Objective: find the share of P replaced by Bi at which the gap between filled and empty levels of GaP (zinc blende) reaches 1.5 eV within 0.1 eV. Each run is a WC calculation in Quantum ESPRESSO. The geometries are those obtained from an earlier relaxation with HSE06. Runs are available only at the following settings: 0, 3.7, 6.25 and 12.5 %.

Starting at 12.5 %, the result is 0.3 eV. The first run used a setting at one end of the available range and gave a value below the target. Only settings on one side remain. The next run uses 6.25 % and gives 1.1 eV. A straight line through the last two runs reaches the target at about 3.1 %. The nearest available setting is 3.7 %, which gives 1.2 eV. The last step went in the right direction but not far enough. The next run is at 0 %, further on, and gives 1.5 eV. This is within the tolerance, and the search ends.